# Tuning the volume per atom of WMoSeS3 (P3m1) by varying the strain along [0001] under uniaxial stress

This section finds the strain along [0001] under uniaxial stress that gives WMoSeS3 (P3m1) a volume per atom of 17.73 Å³, within 0.03 Å³. All runs used PBE+D3(BJ) as implemented in VASP. Only -3.6, -2.4, -1.2 and 0 % are available as settings for the runs.

We started at -3.6 %. This gives 17.35 Å³. The current result is too low. Because stretching a crystal usually gives it more volume, the search moved to -1.2 %, which gave 17.73 Å³. The target was 17.73 Å³, and this result is within the tolerance. The search ended after two runs.